We want to know the strain along [0001] under uniaxial stress at which Zn4CdSe4S (R3m) has a minimum direct gap of 0.658 eV, to within 0.009 eV. The runs below were done with PBE in Quantum ESPRESSO. Results can be looked up for the settings -1.5, -0.75, 0, +0.75 and +1.5 %, but not for any intermediate setting.

At -1.5 %, the first run gives 0.797 eV.

With the first run at the edge of the range and its value too high, there is just one direction left. We continue with -0.75 % and obtain 0.762 eV.

Drawing a straight line through the last two results, we expect the target at about +1.48 %. The run at +1.5 %, the nearest setting we can use, gives 0.642 eV.

The runs at -0.75 % and +1.5 % fall on either side of the target. A run at +0.75 %, in between, gives 0.685 eV.

For the settings available, 0.658 eV cannot be hit. It lies between the results of the neighbouring settings +0.75 % and +1.5 %, and neither is within the tolerance. The nearest result is 0.642 eV, from +1.5 %. Drawing a straight line between the two gives about +1.22 % for the target.

All runs mentioned above appear in the table below, listed in the order in which they were made.

<table>
<tr><th>strain (%)</th><th>minimum direct gap (eV)</th></tr>
<tr><td>-1.5</td><td>0.797</td></tr>
<tr><td>-0.75</td><td>0.762</td></tr>
<tr><td>1.5</td><td>0.642</td></tr>
<tr><td>0.75</td><td>0.685</td></tr>
</table>